The volume per atom of SnPbB12 (P4/mmm) as a function of pressure

We ask at which pressure the volume per atom of SnPbB12 (P4/mmm) reaches 9.94 Å³, within 0.04 Å³. PBE calculations in GPAW answer this. Calculations are available only at 0, 3, 6 and 12 GPa.

A first run at 0 GPa yields 10.66 Å³.

The current result is too high. It is known that pressure lowers the volume per atom. The search therefore moves to 3 GPa, which gives 10.46 Å³.

A straight line through the last two points meets the target near 10.8 GPa. We take 12 GPa, the nearest setting, which gives 9.94 Å³.

This value is close enough to 9.94 Å³. The search is complete after three runs.